This section records a search among 14 crystals that contain lead for one with a volume per atom of 26.87 Å³, with a tolerance of 0.70 Å³. Candidates are calculated one after another with GFN1-xTB using tblite 0.8.0. For every candidate, the mean atomic mass is known in advance:

```
candidate	structure	mean atomic mass (u)
PbC11	P-6m2	28.3
Si5PbN8	R-3m	32.8
Si6GePb	P3m1	56.0
Ge5Sn4Pb	R3m	104.5
Ge6SnPb	P3m1	95.2
Si4GePbN8	I-4	36.0
Ge5PbC6	P3m1	53.5
Si8GeSn2Pb	Cm	61.8
Mo6PbS8	R-3	69.3
Si3Ge4Pb	P3m1	72.7
Si12SnPbC2	R3m	42.9
Si2Ge3Sn6Pb	C2	99.5
Si5Ge5PbC	Cm	60.2
Si6Ge3Pb2C5	P3m1	53.8
```

Among crystals that contain lead, a higher mean atomic mass has mostly gone with a larger volume per atom in earlier results, and the choice of candidates is guided by this.

The search starts with Ge5Sn4Pb, which gives 29.28 Å³. Too high, so the search moves to a lower mean atomic mass. Ge6SnPb, at 95.2 u, yields 27.09 Å³. This is the crystal sought, as its value is close enough to 26.87 Å³.